Our target is a band gap of 1.145 eV for PbO (P4/nmm), within 0.005 eV. We vary the biaxial strain in the (001) plane and calculate each setting with LDA in FLEUR MaX-R8.1. All structures have already been relaxed with PBE+D3(BJ), and we use them as they are. We restrict the search to -1.5, -1, -0.5 and 0 %, since the setup allows runs at these settings only.

We begin with a run at 0 %, which gives 1.218 eV. At the outermost setting the first run gives a value that is too high. The remaining candidates all lie on one side, and the next run, with -0.5 %, gives 1.176 eV.

Drawing a straight line through the last two results, we expect the target at about -0.87 %. The closest setting we can use is -1 %, which gives 1.146 eV. This is within the tolerance, so the search ends.